Matching a target maximum atomic spin moment within crystals that contain chromium

The question is which of 11 crystals that contain chromium has a maximum atomic spin moment of 2.33 μB, within 0.06 μB. The maximum atomic spin moment is calculated with PBEsol in the unnamed code, one candidate at a time. For each candidate the volume per atom is already known from earlier calculations, and these values are collected in the following table.

```
candidate          volume per atom (Å³)
Cr2FeS4 (spinel)                   16.3
CrPt (P4/mmm)                      13.2
CrPd4 (I4/m)                       14.3
Cs3VCr2F12 (Amm2)                  17.1
TaCrO4 (I4_1md)                    10.7
ZrCr2N3 (I4/mmm)                    9.9
MnCrSb2 (Pnnm)                     19.0
HfCrN2 (P-6m2)                      9.9
ZrCrCN (P4/mmm)                    10.6
KYCrO3 (Imm2)                      13.2
Sr5Cr5Si6 (Cm)                     23.8
```

Earlier results for crystals that contain chromium point to a tendency for the maximum atomic spin moment to be larger when the volume per atom is larger, and the search makes use of this.

Starting with ZrCr2N3, the calculation gives 2.13 μB. As the result is too low, the search moves to a larger volume per atom and takes TaCrO4 (10.7 Å³), which comes out at 2.31 μB. With this the result falls inside the tolerance, which identifies the crystal that was looked for.